### The search for a specified effective hole mass among sheets that contain hafnium

Using GLLB-SC in GPAW 26.7.0, we calculate the effective hole mass of one candidate after another from 9 sheets that contain hafnium until one comes within 0.010 mₑ of 0.298 mₑ. All structures had first been relaxed with PBE+D3(BJ), and the calculations were then done on them.

Each candidate's band gap, known from earlier work of this kind, is given in the table that follows.

| candidate | form | band gap (eV) |
|---|---|---|
| ZrHfSe4 | single layer | 1.11 |
| Hf3SeS5 | 2 layers | 1.79 |
| HfS3 | single layer | 2.04 |
| ZrHfS4 | single layer | 2.24 |
| HfNCl | single layer | 3.83 |
| HfSe2 | single layer | 1.23 |
| HfS2 | 5 layers | 2.01 |
| ZrHf3S8 | single layer | 2.29 |
| HfSnSe4 | single layer | 1.28 |

Since earlier results for sheets that contain hafnium show the effective hole mass mostly to be larger when the band gap is larger, the candidates are chosen with this in mind.

For the first candidate, HfNCl, the effective hole mass comes out at 0.405 mₑ. Since the value exceeds the target, the next candidate should have a smaller band gap. This is ZrHf3S8, at 2.29 eV, which yields 0.301 mₑ. That matches the target, 0.298 mₑ, and the search ends here.